# Screening crystals of space group P3m1 that contain chlorine for a specified elastic constant C13

Among 10 crystals of space group P3m1 that contain chlorine, we seek an elastic constant C13 of 44.3 GPa, allowing a deviation of 1.0 GPa. Calculations with PET-MAD-S 1.6 in UPET proceed one candidate at a time.

Previous calculations provide the volume per atom of all candidates, and the following table summarizes them.

| candidate | volume per atom (Å³) |
|---|---|
| Cd2PCl | 27.80 |
| CsTiTlCl6 | 28.80 |
| Ca2AsCl | 29.94 |
| Ca2SbCl | 34.13 |
| Cu2BrCl | 20.81 |
| Mg2PCl | 21.48 |
| Cu2ICl | 23.29 |
| Cd4BiAsCl2 | 31.75 |
| Cu4BrCl3 | 19.96 |
| Na2LiBr2Cl | 22.94 |

The choice of the next candidate follows a trend seen in earlier results for crystals of space group P3m1 that contain chlorine: a larger volume per atom mostly comes with a lower elastic constant C13.

The search starts with CsTiTlCl6. Its elastic constant C13 is 3.5 GPa. This result is too low, so we turn to a crystal with a smaller volume per atom: Cu4BrCl3, whose volume per atom is 19.96 Å³. It gives 46.8 GPa. A linear estimate from the last two results places the target near a volume per atom of 20.47 Å³. We take Cu2BrCl, the closest of those left at 20.81 Å³, and obtain 43.9 GPa. The result meets the target of 44.3 GPa, so this crystal is the one sought.